## Searching among crystals that contain zinc for a target bulk modulus

Which of 9 crystals that contain zinc has a bulk modulus of 158.19 GPa, within 4.00 GPa? The bulk modulus is calculated for one candidate at a time, with PBEsol in SIESTA. The mean nearest-neighbour distance of each candidate is known from earlier calculations and is listed in the following table.

| candidate | mean nearest-neighbour distance (Å) |
|---|---|
| ZnCdSn2O4 (P4/mmm) | 2.3881 |
| ZnCd3SeS3 (R3m) | 2.4108 |
| ZnCd3TeSe3 (R3m) | 2.5420 |
| MgZnSn2O6 (R3) | 2.0554 |
| K4ZnAsP (R3m) | 2.8519 |
| LiZnSb (half-Heusler) | 2.7220 |
| Zn2SeS (P3m1) | 2.3835 |
| ZnAu (CsCl type) | 2.7077 |
| ZnInCdCuS4 (I-4) | 2.3548 |

The choice is guided by earlier results for crystals that contain zinc, which show that those with a larger mean nearest-neighbour distance mostly have a lower bulk modulus.

We begin with LiZnSb, which gives 57.36 GPa.

The value is below the target, which points to a smaller mean nearest-neighbour distance. Accordingly, ZnInCdCuS4 (mean nearest-neighbour distance 2.3548 Å) is calculated and gives 69.25 GPa.

Too low. We move to a smaller mean nearest-neighbour distance and take MgZnSn2O6, whose mean nearest-neighbour distance is 2.0554 Å. The result is 156.14 GPa.

Since this is within the tolerance, this crystal is the one that was looked for.